# Matching a chosen bulk modulus within crystals of three elements

The question is which of 14 crystals of three elements has a bulk modulus of 53 GPa, to within 8 GPa. The bulk modulus is calculated for one candidate at a time with PBE in VASP 6.6.1. From earlier work, the mean nearest-neighbour distance of each candidate is as follows.

| candidate | structure | mean nearest-neighbour distance (Å) |
|---|---|---|
| Al2InSb3 | Imm2 | 2.721 |
| NbAlCo2 | P4/mmm | 2.523 |
| Al4As3P | Pm | 2.443 |
| LiAl5S8 | F-43m | 2.333 |
| LaSc3N4 | Cmmm | 2.323 |
| CdPbTe2 | R-3m | 3.130 |
| AlBP2 | P-4m2 | 2.126 |
| AlFe2W | Heusler | 2.535 |
| Al3As2P | Cc | 2.420 |
| CsPbCl3 | cubic perovskite | 3.095 |
| HgReO3 | cubic perovskite | 2.145 |
| Ga2TeS | R-3m | 2.761 |
| Na4ICl3 | Pm-3m | 2.976 |
| Ga3As2N | I-4m2 | 2.277 |

Earlier results for crystals of three elements show that those with a larger mean nearest-neighbour distance mostly have a lower bulk modulus, which guides the choice here. A first run on Ga3As2N returns a bulk modulus of 80 GPa. That is too high, so a crystal with a larger mean nearest-neighbour distance is next: Al3As2P, whose mean nearest-neighbour distance is 2.420 Å. It gives 72 GPa. On a straight line through the last two results, the target would lie at a mean nearest-neighbour distance of roughly 2.760 Å. Among the remaining candidates Ga2TeS comes closest, with 2.761 Å. It gives 54 GPa. That matches the target of 53 GPa. Search closed after three runs.